For InAs (wurtzite), the strain along [0001] under uniaxial stress is to be found at which the volume per atom equals 28.644 Å³ to within 0.030 Å³. The question is answered by calculations with r2SCAN, using VASP. No settings other than 0, +1, +2 and +3 % were considered in the calculations.

At +2 %, the first run yields 28.848 Å³. The next run used 0 %, which gave 28.501 Å³. This setting was chosen on the side indicated by physics, since stretching a crystal usually gives it more volume and the preceding value was too high. The target is estimated at about +0.8 % by a straight line through the two latest runs. The nearest setting that can be used is +1 %, and it gives 28.665 Å³. This value lies within the tolerance, so the search was concluded after three runs.